Which of 11 crystals that contain aluminium has an effective electron mass of 0.69 mₑ, within 0.04 mₑ? To find out, I calculated the effective electron mass of the candidates one at a time with LDA in the unnamed code.

For each candidate, the minimum direct gap has been calculated previously and is given in the following table.

| candidate | minimum direct gap (eV) |
|---|---|
| AlB3N4 (P-6m2) | 2.95 |
| SrZrAl2O6 (I-42m) | 2.84 |
| LaZrAlPbO6 (F-43m) | 3.14 |
| NbAlSiGeO8 (I-4m2) | 3.85 |
| Al2GaP3 (P3m1) | 2.04 |
| ScAlGaInO6 (R3) | 3.32 |
| AlInO3 (R3c) | 2.60 |
| LaNb2AlO8 (C2) | 3.19 |
| LaLuAl2O6 (I-42m) | 3.78 |
| ScAlGa2S6 (R3) | 1.55 |
| AlGaIn2O6 (P-6m2) | 2.35 |

Earlier results for crystals that contain aluminium show that those with a larger minimum direct gap mostly have a larger effective electron mass. I used this to guide the choice of candidates.

I began with AlInO3, whose effective electron mass came out as 0.31 mₑ. Since this falls short of the target, I turned to a crystal with a larger minimum direct gap, namely ScAlGaInO6 (3.32 eV), and obtained 0.36 mₑ. The result being too low, the next candidate was NbAlSiGeO8, which has a larger minimum direct gap (3.85 eV). It gave 1.54 mₑ. To bring the value down, the next crystal needed a smaller minimum direct gap. I took LaLuAl2O6, with 3.78 eV, and the result was 0.70 mₑ. This is the crystal sought. The search took four runs in total.